Which biaxial strain in the (100) plane gives GaAl3N4 (I-42m) a minimum direct gap of 4.593 eV, to within 0.010 eV? We find out by calculating with HSE06@PBE in GPAW. Before these calculations, we relax the crystal structures with a different method, PBEsol. Here the calculations cover -4.5, -3, -1.5 and 0 % and no other settings.

We start at 0 % and get 4.672 eV. Starting at an end of the range, we get a value that is too high. That leaves one direction to search in. −3 % comes next and gives 4.513 eV.

If we draw a straight line through the last two points, it reaches the target near −1.5 %. We run the closest available setting, −1.5 %, and get 4.592 eV. We now hit 4.593 eV within the tolerance, which finishes the search after three runs.